## Finding the number of layers at which BeSnS2 (Cm) reaches a target minimum direct gap

The aim of this part is to find the number of layers at which the minimum direct gap of BeSnS2 (Cm) reaches 2.90 eV, to within 0.04 eV, using PBE+D3 calculations in GPAW. The geometries were not relaxed as part of these calculations, but had been relaxed beforehand with PBE+D3(BJ). Only the settings 1, 2, 3 and 4 layers were available for the runs.

A first run was made at 3 layers and gave 2.28 eV. This is too low, and one run alone does not show which way to go, so a second run was made at 2 layers, which gives 2.51 eV. Since the last change moved the value the right way but not far enough, I went further to 1 layer, where the result is 2.89 eV. As this falls within the allowed deviation from 2.90 eV, the search stopped here, having taken three runs in total.